The goal here is to find, among 10 crystals of the CdI2 type, one with a maximum zone-centre phonon frequency without LO shift of 458.45 cm⁻¹, within 9.00 cm⁻¹. Candidates were calculated one after another with LDA in GPAW.

The volume per atom of each candidate is known from earlier calculations and listed below.

```
candidate  volume per atom (Å³)
CaSi2                      20.3
NiO2                        9.2
TaSe2                      20.4
TiSe2                      19.7
Ag2H                       11.6
Cu2Au                      13.4
BaGe2                      26.3
ZrS2                       20.9
HfS2                       20.7
SrGe2                      24.0
```

Earlier data on crystals of the CdI2 type point the way here. Those with a larger volume per atom mostly show a lower maximum zone-centre phonon frequency without LO shift.

Starting with TaSe2, the calculated maximum zone-centre phonon frequency without LO shift is 271.12 cm⁻¹.

Below the target, so the search turns to a smaller volume per atom. For Cu2Au, with a volume per atom of 13.4 Å³, the result is 248.85 cm⁻¹.

Here Cu2Au moved the result away from the target, against expectation from the rule of thumb. The volume per atom alone does not settle it, and we go on. Since the value is too low, the next candidate should have a smaller volume per atom. That is NiO2, at 9.2 Å³, and it yields 663.92 cm⁻¹.

A linear estimate from the last two results points to a volume per atom near 11.3 Å³. The closest remaining candidate is Ag2H, at 11.6 Å³, which yields 458.93 cm⁻¹.

So this is the crystal we were after, and no further candidates need checking.